We wanted to find the share of Ir replaced by Ru at which Ir (fcc) had a volume per atom of 13.501 Å³, give or take 0.030 Å³. For that we ran PET-OMAD-S in UPET. Only the settings 0, 25, 50, 75 and 100 % are admissible for the calculations.

At 50 %, the starting point, the calculation gave 13.692 Å³. That was too high, and from one run we could not tell which way to move, so we ran a second one at 0 %. It gave 14.034 Å³. A straight line through the last two runs reached the target at about 78 %. The nearest setting available was 75 %, and it gave 13.521 Å³. That landed within the tolerance, which ended the search.